### Finding the share of Fe replaced by Al that gives Fe2CoNi (P4/mmm) a chosen lattice parameter c

This search looks for the share of Fe replaced by Al that gives Fe2CoNi (P4/mmm) a lattice parameter c of 5.5747 Å, to within 0.0200 Å. Each run is a PBEsol calculation in VASP. Runs can be made at 0, 25, 50, 75 and 100 % only.

At 0 %, the first result is 5.3340 Å. A result that is too low at an extreme setting leaves settings on one side only. The search therefore continued with 25 %. This run gave 5.4643 Å. By a linear estimate, the target lies at about 46 %. The run is made at 50 %, the nearest possible setting. It yields 5.4935 Å. The last run came closer without reaching the target. The search continues to 75 %. This yields 5.5797 Å. The value is within the tolerance of the target, so the search stopped. Exactly 5.5747 Å would lie at about 73.5 %, interpolated between the runs.

The table below lists all runs described above, in the order in which they were made.

\begin{tabular}{lr}
\hline
share replaced (\%) & c (Å) \\
\hline
0 & 5.3340 \\
25 & 5.4643 \\
50 & 5.4935 \\
75 & 5.5797 \\
\hline
\end{tabular}